The goal is the biaxial strain in the (11-20) plane at which BaSi2 (CdI2 type) has a volume per atom of 25.467 Å³, to within 0.050 Å³. Runs use PET-OMat-S in UPET. The calculations can be run at -1.5, -0.75, 0, +0.75 and +1.5 % and at no other settings.

We start at 0 % and obtain 25.737 Å³.

Stretching a crystal usually gives it more volume. With the value so far too high, the search continues at -0.75 %, which yields 25.492 Å³.

This is within the tolerance, so the search ends.